# Locating the strain along [0001] under uniaxial stress at which TlMo3Te3 (P6_3/m) reaches the wanted volume per atom

Task for TlMo3Te3 (P6_3/m): tune the strain along [0001] under uniaxial stress until the volume per atom hits 24.90 Å³, within 0.01 Å³. All runs use PBEsol in VASP 6.6.1. We can run the calculations only at -2.4, -1.6, -0.8 and 0 %.

The run at 0 % gives 25.05 Å³.

So far the value is too high, and stretching a crystal usually gives it more volume. This points to -1.6 % as the next setting. It gives 24.95 Å³.

Drawing a straight line through the last two points puts the target near -2.40 %. At -2.4 %, the nearest option, we obtain 24.90 Å³.

Done after three runs: -2.4 % yields 24.90 Å³, close enough to 24.90 Å³.